Suppose we want the lattice parameter c of SnTeSe (P6_3mc) to be 12.0679 Å, within 0.0020 Å. At which pressure does this happen? We find out through calculations with vdW-DF-C09, run in SIESTA. Only 0, 0.5, 1 and 1.5 GPa are available as settings for the runs, and any answer must be chosen from among them.

To get started, we calculate at 0 GPa and obtain 12.1085 Å.

Because the current value is too high, we need to push it the other way. Here a basic physical fact helps: pressure usually shortens the lattice parameters. Following it, we choose 1 GPa and obtain 12.0777 Å.

If we draw a straight line through the two most recent results, it meets the target near 1.32 GPa. We therefore run at 1.5 GPa, the closest available setting, and get 12.0680 Å.

This is close enough to 12.0679 Å to count as a match, so no further runs are needed. In total we made three runs.